# Looking through crystals of space group R3m for a given maximum zone-centre phonon frequency without LO shift

Among 10 crystals of space group R3m, which one reaches a maximum zone-centre phonon frequency without LO shift of 215.59 cm⁻¹, to within 20.00 cm⁻¹? Candidates are calculated one by one with MACE-MPA-0 in MACE 0.3.16. Earlier calculations provide the mean nearest-neighbour distance for all candidates, listed here.

```
candidate   mean nearest-neighbour distance (Å)
GeSnC3                                     1.93
ZnHg4S5                                    2.52
Si3Ge                                      2.38
GaIn4Sb5                                   2.81
CsLiTaNbO6                                 2.02
Hf2NiPtSn2                                 2.65
Al5P4N                                     2.24
Zn5Cd2O7                                   2.02
YCuSeO                                     2.27
MgAlInO4                                   1.96
```

For crystals of space group R3m, those whose mean nearest-neighbour distance is larger have mostly had a maximum zone-centre phonon frequency without LO shift that is lower, according to earlier results. That guides which candidate comes next.

CsLiTaNbO6 is calculated first and gives 833.68 cm⁻¹. Above target. The next choice is Hf2NiPtSn2, with a larger mean nearest-neighbour distance of 2.65 Å, giving 215.07 cm⁻¹. That matches the target of 215.59 cm⁻¹, and the search stops after two runs.